I looked for the thickness of a film with (10-10) faces at which the mean nearest-neighbour distance of MgSc2N (P6_3/mmc) reaches 2.3516 Å, within 0.0020 Å, by calculating it with PET-OMAD-S in UPET. Only 5.5, 8.3, 11.1 and 13.9 Å can be used as settings.

I started at 11.1 Å, which gives 2.3904 Å. This is above the target, and a single run does not show which way to go, so I made a second run at 8.3 Å. It gives 2.3773 Å. That moved the result toward the target without reaching it, so the next run was further along, at 5.5 Å. It yields 2.3520 Å. That is close enough to the target of 2.3516 Å, and no further runs were needed.